# WMoS4 (P-6m2): minimum direct gap controlled by biaxial strain in the (0001) plane

We sought the biaxial strain in the (0001) plane at which the minimum direct gap of WMoS4 (P-6m2) reaches 1.43 eV within 0.02 eV, using PBE calculations in CP2K. These calculations were performed on structures relaxed earlier with PBE+D3(BJ). Calculations are available only at the following settings: -2, -1, 0, +1 and +2 %.

The first run, at 0 %, gives 1.55 eV.
This is too high, and since the direction of change is not yet known, a second run was made at -2 %. It gives 1.80 eV.
Drawing a straight line through the two most recent runs gives an estimate of about +1.0 %. The nearest setting available is +1 %, which yields 1.43 eV.
With the target of 1.43 eV reproduced within the tolerance, the search is complete.